This report tracks a search among 14 crystals that contain tellurium for a density of 4.52 g/cm³ within 0.10 g/cm³, using PET-OMat-S in UPET 0.3.1, one candidate per run.

Each candidate's mean atomic mass is known beforehand:

```
candidate           mean atomic mass (u)
ZnAgAuGeTe4 (I-4)                 119.16
Zn4TeSe2S (Pm)                     72.39
AlSnTe2 (P4/mmm)                  100.22
WTeO6 (P6/mmm)                     50.93
Mg5Te2S3 (R3m)                     47.29
Cd6Te2SeS3 (Cm)                    92.07
Mg2Zn2Te2SeS (Pm)                  68.20
Hg3PbTe4 (Pm-3m)                  164.92
InAuTe2 (P3m1)                    141.75
Ga2Te3 (Cc)                       104.45
GeBi2Te2Se2 (Imm2)                129.10
GeBi2Te3Se (Imm2)                 136.05
Ge3SnTe4 (Cmmm)                   105.88
Cd3TeSeS (Cm)                      95.98
```

Among crystals that contain tellurium, a higher mean atomic mass has mostly gone with a higher density in earlier results, and the choice follows this.

Starting with GeBi2Te3Se, we obtain a density of 6.40 g/cm³. The result is above the target, so the next candidate has a lower mean atomic mass. Cd6Te2SeS3, at 92.07 u, gives 5.11 g/cm³. Linear estimate from the last two results: mean atomic mass about 71.96 u. Nearest remaining: Zn4TeSe2S, with 72.39 u, giving 4.97 g/cm³. Since the value is too high, we pick Mg2Zn2Te2SeS, whose mean atomic mass is lower at 68.20 u. The result is 4.13 g/cm³. The search has ended without a match. The results so far and the search rule put the wanted mean atomic mass between 68.20 u and 72.39 u, but no untried candidate falls in that range. The closest result came from Mg2Zn2Te2SeS, with 4.13 g/cm³.